### Searching crystals of space group P-31m for a crystal with a chosen density of states near the Fermi level

Among 12 crystals of space group P-31m, the search looks for one whose density of states near the Fermi level comes to 1.531 states/eV per atom, give or take 0.040 states/eV per atom, calculating candidates one by one with LDA in SIESTA. These calculations started from structures already relaxed with r2SCAN.

What is known beforehand is the mean atomic mass of each crystal, listed in the table below.

```
candidate,mean atomic mass (u)
Mo2C,67.97
W2N,127.23
Ta2C,124.64
Cr2N,39.33
Mn2N,41.29
Nb2C,65.94
Ti6O,43.31
Mo2N,68.64
Ta2N,125.30
Sc6O,40.82
Y6O,78.49
W2C,126.56
```

Earlier results for crystals of space group P-31m offer a useful guide: among them, a higher mean atomic mass mostly goes with a lower density of states near the Fermi level. That pattern shapes the choice of which candidate to try.

To start with, W2C is calculated and gives 0.560 states/eV per atom. The result falls short, which calls for a crystal with a lower mean atomic mass. The choice falls on Sc6O, at 40.82 u, and the calculation gives 1.539 states/eV per atom. This result is close enough to the target of 1.531 states/eV per atom, which makes this crystal the one sought.